# Strain along [0001] under uniaxial stress as a control on the minimum direct gap of CdPbSeS (R3m)

For CdPbSeS (R3m), the goal is a minimum direct gap of 1.03 eV within 0.01 eV, and the strain along [0001] under uniaxial stress that gives it is sought through revTPSS calculations in VASP. The available settings were limited to -2, -1, 0, +1 and +2 %.

At 0 %, the first run yields 0.99 eV. A second run at +1 % is needed, because the value is too low and one point alone does not show the direction. It gives 1.03 eV. Here the target of 1.03 eV is met within the tolerance, after two runs in total.